# A search through crystals that contain beryllium for a specific band gap

Out of 13 crystals that contain beryllium, the goal is one with a band gap of 9.2 eV, within 0.3 eV. Candidates are calculated one after another with r2SCAN in GPAW 26.7.0.

The mean nearest-neighbour distance of every candidate is available from previous calculations, listed below.

| candidate | structure | mean nearest-neighbour distance (Å) |
|---|---|---|
| BeHgS2 | R3m | 2.2068 |
| NaBe2Ge2 | P4/nmm | 2.4686 |
| BeCdSn2As4 | I-42m | 2.4059 |
| BeS | zinc blende | 2.1127 |
| BeF2 | fluorite | 1.9617 |
| BeF2 | P3_121 | 1.5598 |
| MgBe4Au3 | R3 | 2.4238 |
| Be2Ge | antifluorite | 2.3272 |
| Be2SiGeAs4 | I-4 | 2.2935 |
| BeCu2S2 | I4/mmm | 2.4859 |
| Be2SiGeP4 | I-4 | 2.2048 |
| BePbS2 | P3m1 | 2.3184 |
| Be2Hg2SeS3 | P3m1 | 2.2824 |

Earlier results for crystals that contain beryllium show that those with a larger mean nearest-neighbour distance mostly have a smaller band gap. That is a useful guide when choosing the next candidate. For MgBe4Au3, the first one tried, the band gap is 0.0 eV. Too low. A smaller mean nearest-neighbour distance should help, so BeF2 (P3_121) is next, with a mean nearest-neighbour distance of 1.5598 Å, and it gives 9.3 eV. So this crystal is the one, found after two runs.